This page records a search for the biaxial strain in the (001) plane at which the volume per atom of YNbO4 (P2_1/c) comes to 12.940 Å³, with a tolerance of 0.030 Å³. All runs use PBEsol in VASP. We can run calculations at -1.2, 0, +1.2 and +2.4 % and at no other settings.

At −1.2 %, the first value obtained is 12.769 Å³. As stretching a crystal usually gives it more volume, and the result so far is too low, +1.2 % is tried next. It yields 13.134 Å³. From a straight line through the last two runs, the target should lie near −0.1 %. A run at 0 %, the nearest setting on offer, gives 12.951 Å³. This meets the target of 12.940 Å³ within the tolerance, so no further runs are needed.